At what biaxial strain in the (001) plane does Si3N4 (Fd-3m) reach a volume per atom of 8.360 Å³, to within 0.020 Å³? Calculations with PBEsol in Quantum ESPRESSO 7.5 can settle this. Only the following settings are available for the runs: -1.6, -0.8, 0, +0.8 and +1.6 %.

A first calculation at 0 % comes out at 8.281 Å³. At this point the result is too low. The physics helps here: stretching a crystal usually gives it more volume. So +0.8 % is the sensible next step, and it returns 8.366 Å³. The result is within the tolerance around the target, which ends the search after two runs.